The question was which shear strain between [100] and [010] brings the band gap of Ge3SnTeSe3 (Pm) to 0.19 eV, give or take 0.01 eV. I answered it with rev-vdW-DF2 runs in Quantum ESPRESSO 7.5. We can only run it at 0, +1.8, +3.6 and +5.4 %.

First I tried 0 %. The result was 0.30 eV. My first run was at an end of the range. The value came out too high. That leaves settings on one side only, so I moved to +3.6 %. It gives 0.25 eV. The last step moved toward the target without reaching it. A run further along, at +5.4 %, gave 0.19 eV. So +5.4 % does it, with 0.19 eV. In total I needed three runs.